# Searching point defects in crystals that contain potassium for a target substitution energy

Among 15 point defects in crystals that contain potassium, we seek one whose substitution energy is 2.994 eV within 0.200 eV, calculating candidates one by one with SevenNet-0 in SevenNet 0.13.0.

Values of the distance to the site's neighbours, known from earlier calculations, are given for each candidate in the table below.

| candidate | crystal structure | defect | mean distance to neighbours (Å) |
|---|---|---|---|
| KS | P-62m | N-doped, cell of 36 atoms | 1.70 |
| KNbO3 | P4mm | Se-doped, cell of 40 atoms | 2.45 |
| KLaRu2O6 | Amm2 | Sb-doped, cell of 30 atoms | 2.04 |
| KLiTa2O6 | R3 | Ba-doped, cell of 40 atoms | 2.83 |
| K3Ta2NbO9 | P4/mmm | Cl-doped, cell of 60 atoms | 2.42 |
| KAuF4 | I4/mcm | O-doped, cell of 24 atoms | 1.90 |
| KNaTa2O6 | P4/mmm | Cl-doped, cell of 40 atoms | 2.46 |
| KMgH3 | cubic perovskite | Rb-doped, cell of 40 atoms | 2.87 |
| K2NaInP2 | C2/c | Mg-doped, cell of 24 atoms | 2.68 |
| KO | P-62m | Cl-doped, cell of 36 atoms | 2.89 |
| K4HgP2 | R-3m | Ba-doped, cell of 28 atoms | 3.70 |
| KBe2BO3F2 | R32 | Si-doped, cell of 36 atoms | 1.63 |
| K2TaNbO6 | Pmm2 | Zr-doped, cell of 40 atoms | 2.12 |
| KMgP | P4/nmm | Sr-doped, cell of 24 atoms | 3.57 |
| KFe2As2 | I4/mmm | Pt-doped, cell of 25 atoms | 2.58 |

The choice is guided by earlier results for point defects in crystals that contain potassium: in these, a larger distance to the site's neighbours mostly comes with a lower substitution energy.

Ba-doped K4HgP2 comes first and gives -1.044 eV. This is too low, so a crystal with a smaller distance to the site's neighbours is next: Se-doped KNbO3, with 2.45 Å. It gives 4.344 eV. Joining the last two points by a straight line gives about 2.76 Å as the distance to the site's neighbours for the target. Among those left, Ba-doped KLiTa2O6 at 2.83 Å is nearest, with a result of -1.741 eV. The last two results, taken along a straight line, suggest a distance to the site's neighbours of roughly 2.53 Å. Among the candidates left, Pt-doped KFe2As2 with 2.58 Å is the closest match and gives -0.612 eV. The next candidate, Cl-doped KNaTa2O6, has a smaller distance to the site's neighbours of 2.46 Å, chosen because the last result was too low. Its result is 3.055 eV. This is the crystal that matches 2.994 eV, found after five runs.